Finding the share of Si replaced by Hf that gives TiSi3O8 (Immm) a target density

Using SevenNet-l3i5 in SevenNet, we looked for the share of Si replaced by Hf at which the density of TiSi3O8 (Immm) equals 8.19 g/cm³ to within 0.20 g/cm³. The settings open to us are 0, 33.3, 66.7 and 100 %, and no runs are possible in between.

Starting from 0 %, the result is 4.17 g/cm³.

Since the extreme setting we began with gave a value that was too low, the search could only proceed in one direction. Running 66.7 % next gave 7.07 g/cm³.

A straight line through the last two runs reaches the target at about 92 %. The nearest available setting is 100 %, and it gives 8.06 g/cm³.

The result is within the tolerance, which completes the search after three runs.